# Crystals that contain sulfur with a chosen minimum direct gap

The aim is to find, among 12 crystals that contain sulfur, a crystal whose minimum direct gap is 2.15 eV, to within 0.10 eV. Candidates are calculated one after the other using PBEsol in VASP 6.6.1. Here are the candidates together with their mean nearest-neighbour distance, as found in earlier calculations.

```
candidate    structure  mean nearest-neighbour distance (Å)
Zn3BeS4          P-43m                                2.199
Pb7Te3Se3S          Cm                                3.034
Al2S3             R-3c                                2.371
Mg3Al2S6            R3                                2.298
ZrS2             I-42d                                2.402
ZnCd3S4             Pm                                2.434
Zn3Be2Se2S3        R3m                                2.261
Pb5Te2Se2S        Imm2                                3.041
TiS2             I-42d                                2.260
AgGaS2            P3m1                                2.425
GaInAg2S4        I-42m                                2.370
Y3AgTeSeS3         P-6                                2.548
```

For crystals that contain sulfur, earlier results point to a simple pattern: the mean nearest-neighbour distance and the minimum direct gap tend to move in opposite directions. A larger mean nearest-neighbour distance mostly means a smaller minimum direct gap, and the choice follows from that.

1. Starting with Zn3BeS4, the calculation gives 2.77 eV.
2. Since the result is above the target, a crystal with a larger mean nearest-neighbour distance comes next. Al2S3, at 2.371 Å, gives 2.69 eV.
3. To bring the value down, a crystal with a larger mean nearest-neighbour distance is needed. Y3AgTeSeS3, with a mean nearest-neighbour distance of 2.548 Å, gives 1.65 eV.
4. A linear estimate from the last two results points to a mean nearest-neighbour distance of about 2.463 Å. ZnCd3S4, at 2.434 Å, is the nearest of those left, and its result is 1.12 eV.
5. ZnCd3S4 breaks the rule of thumb, moving away from the target. So the mean nearest-neighbour distance is only a rough guide, and the search goes on from here. Since the result is below the target, a crystal with a smaller mean nearest-neighbour distance comes next. ZrS2, at 2.402 Å, gives 2.19 eV.

That is close enough to 2.15 eV, which makes this the crystal the search was after.